The question for Sr2TiO4 (I4/mmm) is which share of O replaced by Se gives a lattice parameter c of 12.5036 Å within 0.0800 Å. Runs with PBEsol in VASP settle it. Only the settings 0, 2.78, 5 and 12.5 % can be computed, and the search is restricted to them.

At 12.5 %, the first result is 15.9309 Å.

Run one was made at the edge of the available settings. Its value was too high, which leaves settings on one side only. Setting 2.78 % comes next and gives 12.7248 Å.

Right direction, not far enough: we move on to 0 % and obtain 12.5211 Å.

This is within the tolerance, so the search stops here.